# Selecting among crystals that contain lithium by band gap

We seek, among 10 crystals that contain lithium, a crystal whose band gap is 3.96 eV, to within 0.20 eV. Candidates are calculated one after another with r2SCAN+rVV10 in the unnamed plane-wave code. The table below lists the mean atomic masses of the candidates, which are already known.

```
candidate   structure  mean atomic mass (u)
LiAu8          I4/mmm                 175.9
Li2Pd3TeO8       R-3m                  42.1
LiAg        CsCl type                  57.4
Li2Nb4O11        C2/m                  33.0
Li2MnCoP2       P-4m2                  31.6
KLi3PbO4          P-1                  36.8
LiInSe2        Pna2_1                  69.9
LiNbO3           C2/m                  29.6
NaLi3F4         Pm-3m                  15.0
LiPt8          I4/mmm                 174.2
```

Among crystals that contain lithium, a higher mean atomic mass has in earlier results mostly gone together with a smaller band gap. The search draws on this tendency.

We begin with NaLi3F4, which gives 8.97 eV. The next candidate, LiInSe2, has a higher mean atomic mass of 69.9 u, since the last result was too high. It gives 2.17 eV. The straight line through the previous two results points to a mean atomic mass of about 55.4 u. The nearest candidate left is LiAg, whose mean atomic mass is 57.4 u. The result is 0.00 eV. For LiAg, the value moved the wrong way. So the mean atomic mass does not decide the matter alone. The search proceeds. The next candidate, LiNbO3, has a lower mean atomic mass of 29.6 u, since the last result was too low. It gives 3.95 eV. The result falls within the tolerance around the target. This crystal is therefore the one looked for, found after four runs.